Among 16 crystals that contain silicon, I looked for one with a density of 8.8 g/cm³ to within 0.3 g/cm³, running optB86b-vdW in VASP 6.6.1 on one candidate after the other.

The table below gives the known mean atomic mass of each candidate.

```
candidate,structure,mean atomic mass (u)
SrZnSi,P6_3/mmc,60.36
TiPtSiGe,Pmn2_1,85.92
HfTiSi4,F222,56.45
ZrTi2TaSi4,Pmmm,60.03
Ti3Co3Si2Sn,P-62m,55.03
Ni3IrSi4,Pm,60.08
NiSi,P2_13,43.39
VW2Si6,Fmmm,65.24
VSiC2,P3m1,25.76
Ni6MoSi6,P6/mmm,47.43
SiGe5,Imm2,65.21
SiO2,P6_222,20.03
MoSiGe,I4mm,65.55
NiSi,rock salt,43.39
Li2SiN2,I4/mmm,14.00
Pt2Si,antifluorite,139.41
```

For crystals that contain silicon, earlier results link a higher mean atomic mass to a higher density in most cases. This is used to pick the next candidate. For MoSiGe, the first candidate, the result is 7.6 g/cm³. That is too low, so the next pick has a higher mean atomic mass: TiPtSiGe, with 85.92 u. It gives 8.8 g/cm³. That matches the target within the tolerance, so the search stops with this crystal.